**Crystals that contain potassium with a given mean nearest-neighbour distance**

The search seeks, among 12 crystals that contain potassium, one with a mean nearest-neighbour distance of 3.013 Å to within 0.050 Å, calculating each candidate in turn with SCAN in VASP.

The mean atomic mass of each candidate is already known:

| candidate | structure | mean atomic mass (u) |
|---|---|---|
| K2PbPBr | Cmmm | 79.3 |
| KMnSb | P4/nmm | 71.9 |
| KHf2BiO6 | Pmm2 | 70.1 |
| K2PtI3Br | Amm2 | 104.8 |
| KLiTe | P4/nmm | 57.9 |
| CsKB6H6 | F-43m | 17.4 |
| Cs3K | Fm-3m | 109.5 |
| KLiS | P4/nmm | 26.0 |
| KScF4 | I-4m2 | 26.7 |
| KZr2AlO6 | Amm2 | 34.5 |
| KLuZr2O6 | Pmm2 | 49.3 |
| KLiSe | P4/nmm | 41.7 |

Candidates are selected according to a trend among crystals that contain potassium: earlier results show that a higher mean atomic mass mostly goes with a larger mean nearest-neighbour distance.

KLuZr2O6 is taken first and gives 2.092 Å.

Since the value is too low, K2PbPBr follows, with its higher mean atomic mass of 79.3 u. The result is 2.982 Å.

This meets the target of 3.013 Å within the tolerance, so the crystal is the one looked for.